### Selecting from crystals of space group R3 by maximum zone-centre phonon frequency without LO shift

Which of 9 crystals of space group R3 has a maximum zone-centre phonon frequency without LO shift of 604.04 cm⁻¹, within 5.00 cm⁻¹? To answer this, we calculate the maximum zone-centre phonon frequency without LO shift with SevenNet-0+D3(BJ) in SevenNet 0.13.0, one candidate at a time. The following table shows the bulk modulus of the candidates, as found in earlier calculations.

```
candidate  bulk modulus (GPa)
Sc2Br3Cl3                11.6
Mg2ZrSiO6               146.3
MgHf2ZnO6               158.2
MgZnSn2O6               151.5
Mg2HfSiO6               159.9
Mg2TiSiO6               175.5
LuIn3O6                 155.5
MgCdSn2O6               141.3
ScIn3O6                 160.5
```

Earlier results for crystals of space group R3 show that those with a higher bulk modulus mostly have a higher maximum zone-centre phonon frequency without LO shift, and this guides the choice of candidates.

1. Our first choice is Mg2HfSiO6, and its maximum zone-centre phonon frequency without LO shift turns out to be 703.92 cm⁻¹.
2. Too high. MgCdSn2O6, with a lower bulk modulus of 141.3 GPa, comes next. It yields 602.15 cm⁻¹.

With this result the search ends: this crystal is the one that was looked for.